The goal is the pressure at which LiZr2BiSe6 (Pmm2) has a lattice parameter c of 5.2482 Å, to within 0.0040 Å. Each run uses PBEsol in GPAW. Calculations can be done for 0, 0.5, 1, 1.5 and 2 GPa and for no other setting.

Start at 0.5 GPa. This gives 5.3057 Å.

So far the result is too high. We know that pressure usually shortens the lattice parameters. That points to 1.5 GPa, which gives 5.2630 Å.

Assuming a straight line through the last two runs, the target falls at about 1.85 GPa. The nearest setting, 2 GPa, gives 5.2459 Å.

This meets the target, 5.2482 Å, within the tolerance. The search took three runs.